We screen 10 crystals of space group R3m for a maximum zone-centre phonon frequency without LO shift of 362.1 cm⁻¹, with a tolerance of 20.0 cm⁻¹. Each calculation uses PET-MAD-S 1.6 in UPET 0.3.1 and treats a single candidate. The table gives the bulk modulus of the candidates, taken from earlier calculations.

```
candidate,bulk modulus (GPa)
AlIn4As5,58.3
ZnHg3Te3Se,42.1
Al2In3Sb4P,49.5
Al5Sb2As2P,61.4
MgSnN2,125.4
NbMoSiC,220.1
Si3Ge5Pb2,59.0
Mo4Ge3Sn,126.6
TiTa3C3,237.7
Zr4HfCN4,208.0
```

Earlier results for crystals of space group R3m show that a higher bulk modulus mostly goes with a higher maximum zone-centre phonon frequency without LO shift. This trend guides the choice of candidates.

1. We compute Al5Sb2As2P first and obtain 422.9 cm⁻¹.
2. The result is too high. We therefore pick a crystal with a lower bulk modulus: ZnHg3Te3Se, at 42.1 GPa. It gives 211.4 cm⁻¹.
3. We draw a straight line through the last two results. It places the target near a bulk modulus of 55.9 GPa. The nearest remaining candidate, AlIn4As5 at 58.3 GPa, gives 363.6 cm⁻¹.

The search is complete after three runs, as this crystal meets the target within the tolerance.